The question was which biaxial strain in the (001) plane brings the Fermi velocity of W (bcc) to 7.895 ×10⁵ m/s, give or take 0.040 ×10⁵ m/s. I answered it with PBE runs in CP2K 2026.2. Keep in mind that the settings are limited to -3, -1.5, 0, +1.5 and +3 %.

The starting point was -3 %, which gave 8.348 ×10⁵ m/s. The value from the first run was too high, and that run already used an extreme setting. So the search can only go one way. 0 % comes next and gives 8.097 ×10⁵ m/s. From the last two runs, a linear estimate gives roughly +2.4 %. So I ran +3 %, the nearest setting. That gave 7.641 ×10⁵ m/s. A linear estimate from the last two runs puts the target near +1.3 %. I used +1.5 %, the closest setting available. The result was 7.906 ×10⁵ m/s. This lies within the tolerance of the target. The search took four runs.